The aim was to find the strain along [010] under uniaxial stress at which the volume per atom of TaAlO4 (C2/m) reached 11.780 Å³, within 0.006 Å³. This was answered with r2SCAN calculations in VASP. Runs were possible only at the following settings: -2.25, -1.5, -0.75 and 0 %.

The run at -2.25 % came first and gave 11.653 Å³. The value so far was too low. Since stretching a crystal usually gives it more volume, the next run used -1.5 %, which gave 11.693 Å³. A linear estimate from the last two runs put the target at about +0.13 %. The run was made at 0 %, the nearest available, and gave 11.777 Å³. The result fell within the tolerance, and no further runs were needed.

All runs described above are listed below in the order in which they were made.

\begin{tabular}{lr}
\hline
strain (\%) & volume per atom (Å³) \\
\hline
-2.25 & 11.653 \\
-1.5 & 11.693 \\
0 & 11.777 \\
\hline
\end{tabular}